The aim here is to find the pressure at which Cu (fcc) has a lattice parameter a of 3.5248 Å, to within 0.0050 Å, using PBEsol in VASP 6.6.1. The calculations are limited to a fixed set of settings, namely 0, 4, 8 and 16 GPa.

We start at 0 GPa, which gives 3.5667 Å.

So far the value is too high. Since pressure usually shortens the lattice parameters, the next run moves to the side that this points to, with 4 GPa, and gives 3.5396 Å.

A linear estimate from the last two results puts the target near 6.2 GPa. We therefore run at 8 GPa, the closest available setting, and obtain 3.5154 Å.

The target of 3.5248 Å falls in the gap between two neighbouring settings, 4 GPa and 8 GPa. Since neither result is within the tolerance, there is no setting to report. The best available is 8 GPa, which gives 3.5154 Å, and a linear estimate between the two places the target at about 6.4 GPa.

The following table brings together each of the runs described above, kept in their original order.

| pressure (GPa) | a (Å) |
|---|---|
| 0 | 3.5667 |
| 4 | 3.5396 |
| 8 | 3.5154 |